## Choosing the biaxial strain in the (001) plane for NbWMo2 (Pm) to reach a set strain normal to the plane

The target is a strain normal to the plane of -1.32 % for NbWMo2 (Pm), to within 0.20 %. Runs with PBEsol in VASP at different values of the biaxial strain in the (001) plane are used to locate it. We were able to run the calculations at -2, -1, +1 and +2 %, and at no other settings.

The initial setting is -2 %, and it gives 2.13 %. With the value too high, the choice of the next setting follows from the fact that a crystal that is stretched in a plane usually gets thinner across it. Accordingly, +1 % is tried next, and it yields -0.93 %. The change was in the right direction but too small, so we go on to +2 % and obtain -1.78 %. No available setting meets the tolerance. The neighbouring settings +1 % and +2 % give results on either side of the target of -1.32 %, but neither is close enough. The closer of the two is +1 %, at -0.93 %. A straight line between the two results reaches the target at about +1.5 %.